For 11 crystals that contain gallium, the task is to find one whose transverse speed of sound equals 3.06 km/s within 0.07 km/s, by calculating the transverse speed of sound of single candidates in UPET with PET-OMat-S+D3(BJ). The mean atomic mass of each candidate is already known and is listed below.

<table>
<tr><th>candidate</th><th>mean atomic mass (u)</th></tr>
<tr><td>AlGa5Sb6 (Cm)</td><td>92.2</td></tr>
<tr><td>LaSc5GaN7 (Cm)</td><td>38.0</td></tr>
<tr><td>Y6ScGaN8 (C2/m)</td><td>47.5</td></tr>
<tr><td>GaInAs2 (P3m1)</td><td>83.6</td></tr>
<tr><td>AlGaIn4As3P3 (Cm)</td><td>72.8</td></tr>
<tr><td>Al4GaInSb2As4 (Cm)</td><td>69.6</td></tr>
<tr><td>AlGa2In2P5 (C2)</td><td>55.1</td></tr>
<tr><td>GaAlSb2 (R3m)</td><td>85.1</td></tr>
<tr><td>Ga4Te5Se (P1)</td><td>99.6</td></tr>
<tr><td>Ga5Sb4As (I-4)</td><td>91.1</td></tr>
<tr><td>ScAl2Ga2InN6 (Cm)</td><td>36.4</td></tr>
</table>

Earlier results for crystals that contain gallium show that those with a higher mean atomic mass mostly have a lower transverse speed of sound. This is used to guide the choice of candidates.

Starting with GaAlSb2, a value of 2.45 km/s was obtained. Being below the target, the result points to a lower mean atomic mass. For Al4GaInSb2As4 (mean atomic mass 69.6 u), the calculation gave 2.68 km/s. A linear estimate from the last two points places the target near a mean atomic mass of 44.0 u. The closest remaining candidate is Y6ScGaN8, at 47.5 u, which yielded 4.19 km/s. As the last result is too high, AlGa2In2P5, with a higher mean atomic mass (55.1 u), was calculated next and gave 3.09 km/s. The result lies within the tolerance, and the crystal is taken as the one that was looked for.